Using Stillinger-Weber in LAMMPS, we calculate the transverse strain of ZnS (zinc blende) at several values of the strain along [001] under uniaxial stress until it reaches 1.23 %, within 0.10 %. Here the available settings are -3, -1.5, +1.5 and +3 %, and results exist for no others.

We begin at +3 % and obtain -1.05 %. The result up to now is too low. It is known that a crystal that is stretched in one direction usually shrinks across it, so the setting should be changed in that sense, and we therefore try +1.5 %, obtaining -0.55 %. On a straight line through the last two points, the target lies at about -3.8 %. The closest setting we can use is -3 %, and there the result is 1.27 %. Since this lies within the tolerance of the target value, we stop here, having made three runs in total.